This search looks for the biaxial strain in the (0001) plane at which the density of states near the Fermi level of V4InC3 (P6_3/mmc) equals 0.622 states/eV per atom, to within 0.010 states/eV per atom. All runs are done with PW91 in SIESTA 5.4.2. The structures come from an earlier relaxation with PBE. The search is limited to the settings 0, +1.5, +3 and +4.5 %, since runs are possible there and nowhere else.

A first run at +1.5 % gives 0.533 states/eV per atom.

That is too low. One run does not show which way to go, so a second run is made at +3 %. It gives 0.623 states/eV per atom.

That meets the target within the tolerance, so the search finishes with two runs.